Search among crystals that contain niobium for a target density

The aim was to find, among 16 crystals that contain niobium, one whose density is 5.9 g/cm³ to within 0.5 g/cm³. I used GFN1-xTB in tblite and calculated one candidate at a time. The known mean atomic mass of the candidates is as follows.

| candidate | mean atomic mass (u) |
|---|---|
| Nb5Se2S2 (C2/m) | 76.3 |
| NbW7 (P2/m) | 172.5 |
| NbMo3Se8 (Pmm2) | 84.4 |
| NbSi3Ge2C2 (Cm) | 43.3 |
| NbW7 (Cmmm) | 172.5 |
| NbW3S8 (Imm2) | 75.1 |
| NbW2MoS8 (P3m1) | 67.8 |
| NbSi3C4 (P-4m2) | 28.2 |
| NbWMoS6 (Cm) | 62.8 |
| NbSi4Ge2C3 (P3m1) | 38.7 |
| Ti9Nb (P-6m2) | 52.4 |
| NbW7 (C2/m) | 172.5 |
| NbRu11 (R32) | 100.4 |
| NbMo3Se2S6 (P3m1) | 60.9 |
| NbAg7 (Im-3m) | 106.0 |
| Nb15Al (Pm-3m) | 88.8 |

I relied on a trend seen in earlier results for crystals that contain niobium: where the mean atomic mass is higher, the density is mostly higher as well.

1. For the first candidate, NbMo3Se8, the density is 7.3 g/cm³.
2. That is too high, so I turned next to a crystal with a lower mean atomic mass: NbW2MoS8, whose mean atomic mass is 67.8 u. It gives 6.6 g/cm³.
3. The linear estimate from the last two results is a mean atomic mass of about 51.2 u. Among the remaining crystals, Ti9Nb with 52.4 u is nearest, and its result is 5.1 g/cm³.
4. A straight line through the last two results puts the target at a mean atomic mass of about 60.6 u. Of the remaining candidates, NbMo3Se2S6 comes closest (60.9 u), and it gives 5.7 g/cm³.

This crystal meets the target of 5.9 g/cm³, and I ended the search here.